Which of the 12 crystals of space group P-4m2 has a minimum direct gap of 2.096 eV, within 0.100 eV, is found by calculating candidates in turn with PBE in CP2K. The table gives the mean nearest-neighbour distance of the candidates, taken from earlier calculations.

| candidate | mean nearest-neighbour distance (Å) |
|---|---|
| ZnCdSe2 | 2.554 |
| YNbS2O2 | 2.340 |
| ScAlN2 | 1.978 |
| ScInN2 | 2.134 |
| NbAlO4 | 1.915 |
| Al2GaInP4 | 2.413 |
| MgCdTe2 | 2.834 |
| Ti2Pt2SiGe | 2.567 |
| ZrHf3O8 | 2.061 |
| Al4AsP3 | 2.403 |
| CdHgS2 | 2.582 |
| ScGaN2 | 2.032 |

Among crystals of space group P-4m2, a larger mean nearest-neighbour distance has mostly gone with a smaller minimum direct gap in earlier results. The search uses this as a guide.

Ti2Pt2SiGe is calculated first and gives 0.907 eV.

To raise the result, Al4AsP3 is taken next, with a smaller mean nearest-neighbour distance of 2.403 Å. It gives 1.580 eV.

From the last two results, a straight line places the target near a mean nearest-neighbour distance of 2.277 Å. Nearest among those left: YNbS2O2 (2.340 Å). Result: 0.228 eV.

YNbS2O2 breaks the rule of thumb: its result is further from the target. Other factors than the mean nearest-neighbour distance matter here. The search continues. To raise the result, NbAlO4 is taken next, with a smaller mean nearest-neighbour distance of 1.915 Å. It gives 2.111 eV.

This is the crystal that was looked for. The search took four runs.